Among 13 crystals that contain tantalum, the one with a formation energy of -2.029 eV/atom, within 0.030 eV/atom, is sought. The formation energy is calculated with PBE+D3(BJ) in VASP for one candidate at a time.

The following table lists the volume per atom of every candidate, as known from earlier calculations.

| candidate | structure | volume per atom (Å³) |
|---|---|---|
| TaSbI | P3m1 | 25.7 |
| TaNbH2S6 | R3 | 16.1 |
| TaW2MoSe8 | Pmm2 | 20.1 |
| TaWMoS6 | Cm | 17.6 |
| Ta2W2SeS7 | P3m1 | 18.4 |
| TaNb3Te8 | P2/m | 25.6 |
| Ta2NbMoSe8 | P3m1 | 20.9 |
| TaMo2SbO11 | R3m | 15.6 |
| Ta2WS6 | Cm | 18.1 |
| TaNbW2Se8 | P3m1 | 20.6 |
| Ta4Se7O | P3m1 | 19.9 |
| Ta4Se5S3 | Pm | 20.7 |
| Ta2PIN2 | Pc | 19.3 |

Among crystals that contain tantalum, earlier results show that the formation energy is mostly higher where the volume per atom is larger. The candidates are chosen with this in mind.

A first calculation is made for TaWMoS6, yielding -1.039 eV/atom. A smaller volume per atom is sought in the next candidate because the last result lies above the target. This leads to TaMo2SbO11, with 15.6 Å³, which gives -2.029 eV/atom. The search ends here, since this crystal reaches the target of -2.029 eV/atom within the tolerance after two runs.